The goal is to find the thickness of a film with (10-10) faces that brings the mean nearest-neighbour distance of ZrTa2N3 (P-62m) to 2.06 Å, with a tolerance of 0.01 Å. Each run is an r2SCAN calculation in the unnamed code. The available runs cover 4.6, 9.2, 13.7 and 18.3 Å, and no other settings.

The first run, at 4.6 Å, gives 1.99 Å. Our first run sat at the end of the range of settings, and its value came out too low. Only settings on one side remain, so we try 13.7 Å next, which gives 2.09 Å. The target lies between the results at 4.6 Å and 13.7 Å, so the next run is at 9.2 Å, between the two. It gives 2.06 Å. That is close enough to the target of 2.06 Å, and we stop after three runs.